At which biaxial strain in its plane does the electron affinity of MoO2 (single layer) reach 5.91 eV, within 0.03 eV? Calculations with PBE in SIESTA answer this. The available settings are 0, +1, +2 and +4 %. No others can be used.

A first run at 0 % gives 5.70 eV. The search started from an extreme setting. That run gave a value that was too low. All remaining settings therefore lie on one side. The next choice was +1 %, which gave 5.83 eV. By a linear estimate from the last two runs, the target lies near +1.6 %. The closest setting is +2 %. Its result is 5.96 eV. The search ends without a match. The settings +1 % and +2 % are neighbours, and the target of 5.91 eV lies between their results. Neither result is within the tolerance. The closest is +2 %, with 5.96 eV. A straight line between the two results reaches the target at about +1.6 %.